The aim is to find the pressure for which Cu2ZnSnS4 (I-4) has a lattice parameter a of 5.3285 Å, with a tolerance of 0.0100 Å. Each run is a calculation with r2SCAN in VASP. Keep in mind that runs exist for 0, 4, 8 and 16 GPa only.

The first run, at 0 GPa, gives 5.4125 Å.
We know that pressure usually shortens the lattice parameters. With the value too high, the next run uses 8 GPa and gives 5.2595 Å.
From a linear estimate based on the last two runs, the target should lie at about 4.4 GPa. Running at 4 GPa, the closest available setting, gives 5.3288 Å.
That is close enough to the target of 5.3285 Å, and the search ends after three runs.